# Target mean nearest-neighbour distance of Ga2O3 (R-3c) and the share of Ga replaced by Al that yields it

Using VASP with r2SCAN, we locate the share of Ga replaced by Al at which Ga2O3 (R-3c) reaches a mean nearest-neighbour distance of 1.8528 Å to within 0.0040 Å. The available settings are limited to 0, 25, 50, 75 and 100 %.

The first run, at 0 %, gives 1.9325 Å. Because the first run already sits at the end of the available range and its result is too high, the search continues on the one remaining side with 25 %, which yields 1.9055 Å. A linear estimate from the last two runs places the target near 74 %. We run the closest available setting, 75 %, and obtain 1.8672 Å. The last two runs define a straight line that meets the target at about 94 %. We therefore calculate at 100 %, the nearest option, which gives 1.8554 Å. This satisfies the tolerance, and the search concludes.